Among 9 crystals of four elements, one with a minimum direct gap of 2.36 eV, within 0.20 eV, is wanted. The calculations are done with r2SCAN in GPAW, candidate by candidate. The following table shows the known mean atomic mass of each candidate.

```
candidate	mean atomic mass (u)
K2NbSbO6 (Amm2)	38.9
CsLaSn2O6 (P4/mmm)	60.5
CsNaBeF4 (P6_3)	34.4
Zn3Pb3Te5Se (P3m1)	127.9
K2AgSbBr6 (Fm-3m)	78.7
ZnCd5SeS5 (Cm)	72.2
Sr3HfPb2O9 (Cmmm)	66.6
LaYAl2O6 (R3)	37.8
ZnCdHgTe3 (Imm2)	126.9
```

The choice of candidate is guided by earlier results for crystals of four elements, in which a higher mean atomic mass mostly came with a smaller minimum direct gap.

The search starts with CsNaBeF4, which gives 7.15 eV. That is too high. Moving to a higher mean atomic mass, we take ZnCdHgTe3, whose mean atomic mass is 126.9 u. Its result is 0.70 eV. That is too low. Moving to a lower mean atomic mass, we take K2AgSbBr6, whose mean atomic mass is 78.7 u. Its result is 2.20 eV. This crystal is the one we were looking for, so the search ends after three runs.